Biaxial strain in the (111) plane and the mean nearest-neighbour distance of Hf3GeO8 (P-43m)

We seek the biaxial strain in the (111) plane at which Hf3GeO8 (P-43m) has a mean nearest-neighbour distance of 1.9617 Å, within 0.0009 Å. The answer comes from PBE calculations in VASP. Only the settings -2, -1, 0, +1 and +2 % are available for runs.

We start at 0 %. The result is 1.9696 Å. The value so far is too high. It is known that stretching a crystal usually moves its atoms apart. The next run therefore used -2 % and gave 1.9540 Å. A straight line through the last two runs reaches the target at about -1.0 %. The nearest available setting is -1 %. It gives 1.9611 Å. This meets the target of 1.9617 Å within the tolerance. The search ends after three runs.